This experiment determines, with r2SCAN in VASP 6.6.1, the pressure at which ZrHf3O8 (R-3m) has a mean nearest-neighbour distance within 0.0020 Å of 2.1499 Å. Only the settings 0, 5, 10 and 15 GPa are available for the calculations.

First setting: 5 GPa. Result: 2.1654 Å. The current result is too high. It is known that pressure usually brings the atoms closer together, so the search moves to 15 GPa, where the value is 2.1432 Å.

Drawing a straight line through the two latest results puts the target near 12.0 GPa, so the next run is at 10 GPa. It gives 2.1538 Å. The search ends without a match. Settings 10 GPa and 15 GPa are adjacent, and their results bracket the target of 2.1499 Å, yet both fall outside the tolerance. The closest is 10 GPa, giving 2.1538 Å. Linear interpolation between them places the target at about 11.8 GPa.